This section looks for the biaxial strain in the (0001) plane at which TaNbCN (P3m1) has a density of states near the Fermi level of 0.436 states/eV per atom. A deviation of 0.005 states/eV per atom is allowed. The calculations use PBE in CP2K. The atomic positions and cells were relaxed with PBEsol beforehand. The set of possible settings is -2.4, -1.2, 0, +1.2 and +2.4 %, and no others can be run.

The first run, at +1.2 %, gives 0.424 states/eV per atom. The result is below the target. With only one run, the direction is not yet known. A second run at +2.4 % gives 0.449 states/eV per atom. No setting meets the target of 0.436 states/eV per atom. It falls between the results for +1.2 % and +2.4 %, which are neighbours. Both results miss the tolerance. The best choice is +1.2 %, which gives 0.424 states/eV per atom. Linear interpolation puts the target at about +1.8 %.